The biaxial strain in the (001) plane at which Au (fcc) has the wanted density

I looked for the biaxial strain in the (001) plane at which the density of Au (fcc) hits 19.318 g/cm³ (tolerance 0.005 g/cm³), using EAM in LAMMPS 22 Jul 2025. Runs are only available at -1, -0.5, 0, +0.5 and +1 %.

Starting at 0 %: 19.263 g/cm³.
The value is too low, and since stretching a crystal usually lowers its density, the next run uses -0.5 %. It gives 19.290 g/cm³.
A straight line through the last two runs reaches the target at about -1.02 %. The nearest available setting is -1 %, which gives 19.320 g/cm³.
This is within the tolerance, and the search is done.